To find the biaxial strain in the (001) plane at which CsSnI2Br (P4/mmm) has a band gap of 0.298 eV within 0.008 eV, runs at several settings are calculated with PBE+D3 in GPAW. Structural relaxation was done beforehand with r2SCAN, a different method from that of the calculations themselves. Calculations are available only at -1.5, -0.75, 0, +0.75 and +1.5 %.

At +1.5 %, the first calculation gives 0.411 eV. The search began at the end of the range of settings, where the result came out too high. This leaves settings on one side only. With 0 % the calculation gives 0.335 eV. Drawing a straight line through the last two results puts the target near -0.73 %. The run is made at -0.75 %, the nearest available setting, and gives 0.293 eV. With 0.293 eV at -0.75 %, the target is met. The search needed three runs.